Which of the crystals that contain calcium has the wanted Debye temperature

Target: a Debye temperature of 566.7 K, within 20.0 K. Candidates: 12 crystals that contain calcium. Each is calculated in turn with PBE in GPAW 26.7.0. The table lists the mean atomic mass of all candidates, known beforehand.

| candidate | structure | mean atomic mass (u) |
|---|---|---|
| CaCdSn2O6 | R3 | 49 |
| CaTa2O6 | Fm-3m | 55 |
| CaY2Se4 | spinel | 76 |
| BaCa2F6 | Immm | 37 |
| Ca2Si | antifluorite | 36 |
| Sr7Ca | Fm-3m | 82 |
| CaV2O6 | Fm-3m | 26 |
| CaMgH4 | P2_1/m | 11 |
| CaAl2 | cubic Laves | 31 |
| SrCaSn2O6 | Fm-3m | 46 |
| CaNb2O6 | Fm-3m | 36 |
| K2Ca2BiAs | P4mm | 74 |

For crystals that contain calcium, earlier results indicate that the Debye temperature is mostly lower where the mean atomic mass is higher. The search uses this to decide which candidate to try. Starting with Sr7Ca gives a Debye temperature of 137.0 K. Too low, so the search moves to a lower mean atomic mass. Ca2Si has 36 u and gives 375.4 K. Below the target. A lower mean atomic mass is needed, so CaMgH4 comes next, with 11 u. Its result is 581.8 K. This crystal meets the target. Done.